A target lattice parameter a for HfMoN2 (P-6m2) and the pressure that yields it

The task is to find the pressure at which HfMoN2 (P-6m2) has a lattice parameter a of 2.8856 Å. A deviation of 0.0030 Å is allowed. Each run uses PET-OMAD-S in UPET. Settings in between cannot be run. The allowed settings are 0, 5, 10 and 15 GPa.

We start at 0 GPa. The result is 2.9187 Å. So far the result is too high. Since pressure usually shortens the lattice parameters, we move to 5 GPa. The result is 2.9007 Å. By a straight line through the last two points, the target lies at about 9.2 GPa. We run at 10 GPa, the nearest setting. This gives 2.8840 Å. This result matches 2.8856 Å within the tolerance. So the search is complete.